The aim is to locate the strain along [001] under uniaxial stress for which the transverse strain of Al3Cu4 (I4/mmm) comes to -0.346 % within 0.050 %, using SevenNet-0 in SevenNet. The calculations can only be done at -1, -0.5, +0.5 and +1 %, not at values in between.

The first run, at +1 %, gives -0.437 %. The value so far is too low, and since a crystal that is stretched in one direction usually shrinks across it, the next setting to try is +0.5 %, which gives -0.208 %. Both +0.5 % and +1 % were run, and the target of -0.346 % sits between their results, but neither is close enough to count. Of the two, +1 % is closer at -0.437 %. Drawing a straight line between the two results gives an estimate of about +0.80 %.